Among 14 films with (100) faces that contain oxygen, a crystal with an electron affinity of 3.688 eV within 0.090 eV is sought. The electron affinity is calculated for one candidate at a time, with PBEsol in Quantum ESPRESSO. Structural relaxation had been carried out separately, with PBE, prior to these calculations.

The band gap of each candidate is known from earlier calculations and is listed below.

```
candidate,crystal structure,film,band gap (eV)
Zr2Ti2SO7(100),–,"8 Å, S at the surface",2.7
SiO2(100),rutile,6.4 Å,4.5
YTaO4(100),I-4m2,6.0 Å,1.7
ZrHfTi2O8(100),I-4m2,3.4 Å,3.3
CdSO4(100),Pmn2_1,13.2 Å,2.7
MgGeO3(100),C2/m,11.6 Å,1.7
Hf2SeO3(100),–,"10 Å, Se at the surface",0.9
ZrHfO4(100),I-4m2,8.0 Å,3.9
Al3GaO6(100),–,"12 Å, Ga at the surface",3.5
SiSnSeO3(100),–,"9 Å, Se at the surface",0.5
TiGeO4(100),Cmmm,16.2 Å,1.2
LiNO2(100),Imm2,9.9 Å,2.6
ZrO2(100),P4_2/mnm,9.8 Å,3.9
Al2O3(100),–,"12 Å, Al at the surface",4.2
```

Earlier results for films with (100) faces that contain oxygen show that those with a larger band gap mostly have a smaller electron affinity. For films with (100) faces that contain oxygen, this is used to guide the choice.

Calculation of the first candidate, Al2O3(100), yields 2.752 eV. A smaller band gap is sought because the last value is too low. The candidate Zr2Ti2SO7(100) (2.7 eV) is taken and gives 4.590 eV. As the last value lies above the target, ZrHfO4(100), with a larger band gap of 3.9 eV, follows. It yields 2.857 eV. A straight line through the last two results puts the target at a band gap of about 3.3 eV. Of the remaining candidates, ZrHfTi2O8(100) comes nearest (3.3 eV) and gives 3.797 eV. The last two results, joined by a straight line, point to a band gap of about 3.4 eV. The candidate Al3GaO6(100), with 3.5 eV, lies closest and gives 3.676 eV. This crystal is therefore the one sought, and the search ends after five runs.